### On the pressure required for a chosen mean nearest-neighbour distance in ZrMo2 (cubic Laves)

The task is to determine the pressure that brings the mean nearest-neighbour distance of ZrMo2 (cubic Laves) to 2.79 Å ± 0.01 Å, by calculations with EAM in LAMMPS. Calculations are available only at 0, 2.5, 5 and 10 GPa.

The first run, at 0 GPa, gives 2.83 Å. It is established that pressure usually brings the atoms closer together. With the value so far too high, the search continues at 5 GPa. The result is 2.81 Å. The last two runs, joined by a straight line, meet the target near 10.0 GPa. Of the available settings, 10 GPa is closest. It gives 2.79 Å. The target was 2.79 Å. This result is within the tolerance, so no further run is needed.